For Si3Ge2 (C2/m), we looked for the biaxial strain in the (001) plane at which the mean nearest-neighbour distance was 2.378 Å, give or take 0.002 Å. We ran PBEsol in GPAW 26.7.0 at one setting after another. We could only run calculations at -2, -1, 0, +1 and +2 %, so we limited the search to these settings.

Our first run was at 0 %. It gave 2.375 Å.

At this point the value was too low. We knew that stretching a crystal usually moves its atoms apart, so we chose +1 % as the next setting, on the side that this pointed to. It gave 2.383 Å.

The search ended without a setting that worked. The target of 2.378 Å lay between the results for 0 % and +1 %, which were neighbours among the available settings, but neither result was within the tolerance. The closer one was 0 %, with 2.375 Å. A straight line between the two results reached the target at about +0.4 %.